**Searching over the pressure for a target band gap in MgZnTe2 (R3m)**

We look for the pressure that brings the band gap of MgZnTe2 (R3m) to 2.22 eV, with a tolerance of 0.01 eV, using HSE06@PBE calculations in GPAW. Each crystal structure was first relaxed with PBEsol, and the calculations were then performed on the relaxed structures. The set of available settings is limited to 0, 0.5, 1 and 1.5 GPa.

We start at 1.5 GPa, which gives 2.33 eV. At the extreme setting the value is too high. With no setting further out to try, the search has to continue on the opposite side, and 1 GPa is the next candidate. Its result is 2.28 eV.

From a straight line through the two most recent points, the target lies near 0.40 GPa. At 0.5 GPa, the nearest available setting, the result is 2.24 eV. That moved the value the right way, though not far enough. Going further, to 0 GPa, gives 2.19 eV. Neither 0 GPa nor 0.5 GPa gives a result within the tolerance, even though the target of 2.22 eV lies between them and they are adjacent settings. The closest result is that of 0.5 GPa, namely 2.24 eV, and a linear estimate places the target at about 0.30 GPa.